Which of 16 crystals of space group P4/mmm has a density of 9.3 g/cm³ within 0.5 g/cm³? Candidates calculated in turn with MACE-MPA-0 using MACE.

Candidates with their known mean atomic mass:

| candidate | mean atomic mass (u) |
|---|---|
| BaFeSn2O6 | 53 |
| BaSrHf2O6 | 68 |
| Ru2SnPbO6 | 62 |
| TiAl2Bi3O9 | 58 |
| FePt3 | 160 |
| Ta3NbO8 | 64 |
| Ba2ZrTaO6 | 64 |
| HfTiZnPd | 100 |
| TaAlPb2O6 | 72 |
| Yb2TiSnO6 | 61 |
| MnGa | 62 |
| PtRuW6 | 175 |
| Mg6InAg | 46 |
| LaZnO2 | 59 |
| Ba2YTaO6 | 64 |
| BaCaMg2O4 | 36 |

Guide for the search: in earlier results for crystals of space group P4/mmm, density mostly rises with mean atomic mass, a higher mean atomic mass going with a higher density. First candidate: BaFeSn2O6. Density: 6.3 g/cm³. To bring the result up, TaAlPb2O6 is calculated next, with a higher mean atomic mass of 72 u. It gives 9.4 g/cm³. That meets the target of 9.3 g/cm³, so this crystal is the one looked for. Stopped after two runs.